Finding the biaxial strain in the (001) plane that gives Zr3HfO8 (P-4m2) its desired density

At which biaxial strain in the (001) plane does the density of Zr3HfO8 (P-4m2) reach 7.229 g/cm³, within 0.009 g/cm³? Calculations with PBEsol in VASP 6.6.1 are used to answer this question. Calculations are available only at the following settings: 0, +0.5, +1 and +1.5 %.

A first calculation at 0 % yields 7.285 g/cm³. It is well established that stretching a crystal usually lowers its density. As the current result was too high, the setting +0.5 % was the sensible next choice, and it returned 7.228 g/cm³. This meets the target within the tolerance, and two runs were needed in all. An interpolation between the calculated points places the exact value of 7.229 g/cm³ near +0.491 %.